Among 9 crystals that contain sulfur, we look for a minimum direct gap of 2.2 eV, with a tolerance of 0.1 eV. The minimum direct gap is calculated with PBEsol+D3(BJ) in GPAW 26.7.0, one crystal after another. The crystal structures were relaxed beforehand with r2SCAN+D3(BJ).

The mean atomic mass is already known for every candidate and is listed below.

| candidate | structure | mean atomic mass (u) |
|---|---|---|
| GaInS3 | Cmc2_1 | 56.1 |
| BaS2 | Cmmm | 67.2 |
| Sb2S3 | Pnma | 67.9 |
| H2SO3 | P1 | 13.7 |
| Al8Te2Se3S3 | Cm | 50.3 |
| H4CSN2 | Pnma | 9.5 |
| Hg3Bi2S2Cl8 | C2/m | 91.2 |
| GeSn2Se5S | Cm | 81.9 |
| Ga8Te2Se3S3 | Cm | 71.6 |

Earlier results for crystals that contain sulfur show that those with a higher mean atomic mass mostly have a smaller minimum direct gap. This guides the choice of candidates.

The search begins with Ga8Te2Se3S3. Its calculated minimum direct gap is 0.9 eV.

We need a higher value, so we choose Al8Te2Se3S3 with its lower mean atomic mass of 50.3 u. It gives 1.2 eV.

That falls short. A crystal with a lower mean atomic mass is next, namely H2SO3 at 13.7 u, giving 5.4 eV.

We did not find the crystal we were looking for. The results and the guiding rule narrow the mean atomic mass down to the range from 13.7 u to 50.3 u, yet no untried candidate on our list sits inside it. Of everything computed, Al8Te2Se3S3's value of 1.2 eV came closest.